Sought: the strain along [0001] under uniaxial stress that gives InNi (P6/mmm) a density of 8.41 g/cm³, within 0.01 g/cm³. All runs were made with rev-vdW-DF2 in VASP. No settings other than -1.2, 0, +1.2 and +2.4 % were considered in the calculations.

The search is started at 0 %, where 8.35 g/cm³ is obtained.

The next run used -1.2 %, which gave 8.41 g/cm³. This setting was chosen on the side indicated by physics, since stretching a crystal usually lowers its density and the preceding value was too low.

The target 8.41 g/cm³ is thereby reached within the tolerance, and no further runs were made.